## A search over films that contain iron for a given net spin moment per atom

Which of these 9 films that contain iron has a net spin moment per atom of 1.842 μB, within 0.080 μB? To find out, I calculate the net spin moment per atom for one candidate at a time with r2SCAN+rVV10 in VASP. Before these calculations, the structures had been relaxed with PBEsol.

From earlier calculations, the density of states near the Fermi level of each candidate is already known. Here they are:

```
candidate      crystal structure                     film  DOS within 0.2 eV of the Fermi level (states/eV per atom)
Fe3NiPd(001)                   –  13 Å, Pd at the surface                                                        0.6
Fe3RuSi4(001)                  –   9 Å, Ru at the surface                                                        0.6
MnFeNi(110)                 I4mm                    8.6 Å                                                        0.7
Fe2B(101)                 I4/mcm                    8.0 Å                                                        0.4
FePd(10-10)            NiAs type                    4.6 Å                                                        0.8
FeB4(010)                   Pnnm                    7.9 Å                                                        0.3
MnFe2Co2(001)               Immm                   18.4 Å                                                        0.7
FeNi(11-20)              WC type                    8.6 Å                                                        0.6
Fe3Pd(111)            Cu3Au type                    8.5 Å                                                        1.0
```

Among films that contain iron, a higher density of states near the Fermi level has mostly gone with a larger net spin moment per atom in earlier results. That helped decide which candidate to try. I started with MnFe2Co2(001), which gave 2.411 μB. Too high, so the search moved to a lower density of states near the Fermi level. The next candidate, Fe3NiPd(001) with 0.6 states/eV per atom, gave 1.913 μB. Since that is close enough to 1.842 μB, this crystal is the one the search was meant to find, and the search ends after two runs.